The goal here is to find, among 12 crystals of space group Cmmm, one with a volume per atom of 8.34 Å³, within 0.60 Å³. Candidates were calculated one after another with PET-OMAD-S in UPET.

Below are the candidates with their mean atomic mass, a property known in advance.

| candidate | mean atomic mass (u) |
|---|---|
| NbWO4 | 57 |
| Ta2S5 | 75 |
| Sc4AlInN6 | 34 |
| LiGa2As2 | 59 |
| TiGeO4 | 31 |
| NbAl6W | 55 |
| K6BrCl5 | 41 |
| SiGeO4 | 27 |
| K2BiSbF12 | 40 |
| TaMo3 | 117 |
| HfTiGe2 | 93 |
| Al2Mo | 50 |

Within crystals of space group Cmmm, the mean atomic mass and the volume per atom have mostly risen together in earlier results: a higher mean atomic mass, a larger volume per atom. That helps decide where to look. The first candidate is K6BrCl5, whose volume per atom comes out at 26.85 Å³. That is too high, so a crystal with a lower mean atomic mass comes next: SiGeO4, with a mean atomic mass of 27 u. It gives 8.62 Å³. The search is finished: this is the crystal that was sought, found after two runs.